Screening of crystals that contain aluminium for effective electron mass

The search seeks, among 9 crystals that contain aluminium, one with an effective electron mass of 0.550 mₑ to within 0.020 mₑ, calculating each candidate in turn with PBE+D3 in CP2K 2026.2. Earlier calculations give the following band gaps for the candidates.

| candidate | structure | band gap (eV) |
|---|---|---|
| Al4SbAs3 | P3m1 | 0.6 |
| Al3InP4 | P-43m | 1.8 |
| K2NaAlF6 | Fm-3m | 6.9 |
| AlGa2InS6 | Cm | 1.0 |
| AlGa2As3 | Imm2 | 0.8 |
| Al2CuAgS4 | I-4 | 1.7 |
| AlGa4InAs6 | C222 | 0.3 |
| Al2B2AsN3 | Pmm2 | 1.1 |
| AlGa6InAs6P2 | Cm | 0.4 |

Earlier results for crystals that contain aluminium show that those with a larger band gap mostly have a larger effective electron mass, which guides the choice of candidates.

The first calculation, of Al2B2AsN3, yields 0.378 mₑ. Since the value is too low, Al3InP4 follows, with its larger band gap of 1.8 eV. The result is 0.478 mₑ. Too low, so the search turns to a larger band gap, choosing K2NaAlF6 (6.9 eV), which gives 0.536 mₑ. This meets the target of 0.550 mₑ within the tolerance, so the crystal is the one looked for.